We set out to find which thickness of a film with (010) faces gives Ga (Cmce) a surface energy of 0.804 J/m², within 0.010 J/m², by calculating with PBE in VASP. The calculations can only be run at a fixed set of settings, however: 3.9, 7.7, 11.6 and 15.5 Å.

The opening run is made at 15.5 Å and returns 0.834 J/m². The search began at an extreme setting, and the result came out too high. That leaves settings on one side only. Trying 7.7 Å next gives 0.725 J/m².

The target lies between the results at 7.7 Å and 15.5 Å, so the next run is at 11.6 Å, between the two. It gives 0.806 J/m². This falls within the tolerance of the target, and the search ends after three runs.